The task is to find, among 10 crystals of three elements, one with a maximum zone-centre phonon frequency without LO shift of 216.7 cm⁻¹ within 10.0 cm⁻¹. Candidates are calculated one after another using WC in GPAW. For each candidate the volume per atom is known from earlier work, and the values are shown below.

```
candidate	structure	volume per atom (Å³)
Ga2AsP	R3m	21.77
KInSe2	P-4m2	34.18
LiAl2Ni	Heusler	12.54
LaAlO3	cubic perovskite	10.81
LiInAg2	Heusler	17.29
Al3AsP2	I-4m2	21.27
ZrSiS	P4/nmm	16.62
LiInSe2	P-4m2	25.74
TiInAu	half-Heusler	20.41
ZnHgSe2	P3m1	25.55
```

For crystals of three elements, previous calculations suggest that as the volume per atom rises, the maximum zone-centre phonon frequency without LO shift tends to fall. We choose the next candidate on that basis.

1. For LiAl2Ni, the first candidate, the calculated maximum zone-centre phonon frequency without LO shift is 483.7 cm⁻¹.
2. This is too high, so the next candidate should have a larger volume per atom: ZnHgSe2, with 25.55 Å³. It gives 208.9 cm⁻¹.

This crystal meets the requirement, so no further candidates need to be checked.